### Setting the maximum atomic spin moment of ZrV2Se5S (P3m1) through the biaxial strain in the (0001) plane

The task is to find the biaxial strain in the (0001) plane at which ZrV2Se5S (P3m1) has a maximum atomic spin moment of 1.300 μB, within 0.005 μB. I use r2SCAN calculations in VASP for it. Before these calculations, PBE+D3(BJ) serves to relax the crystal structures. The available runs cover -3.6, -2.4, -1.2 and 0 %, with nothing in between.

The first result, at 0 %, is 1.368 μB.

The first run was made at an extreme of the available settings, and the value obtained was too high. Only the settings on one side therefore remain, and -2.4 % is taken next. It gives 1.302 μB.

That result is close enough to 1.300 μB, and the search ends after two runs.